Here the goal is a volume per atom of 23.90 Å³ for Al4SbAs2P (Pm), within 0.07 Å³, and the setting to vary is biaxial strain in the (001) plane. All runs use PET-OMat-S in UPET. The available runs are at -3, -2, -1 and 0 %, and computing at any other setting was not possible.

At 0 %, the first calculation comes out at 24.41 Å³.

Given that stretching a crystal usually gives it more volume and that the result is too high, -2 % is next. That run returned 23.69 Å³.

The last two results, joined by a straight line, hit the target at roughly -1.4 %. So next is -1 %, giving 24.05 Å³.

The search ends without a match. Results for -2 % and -1 % bracket 23.90 Å³, yet both miss the tolerance. Of the two, -1 % is closer (24.05 Å³). A linear estimate puts the target at about -1.4 %.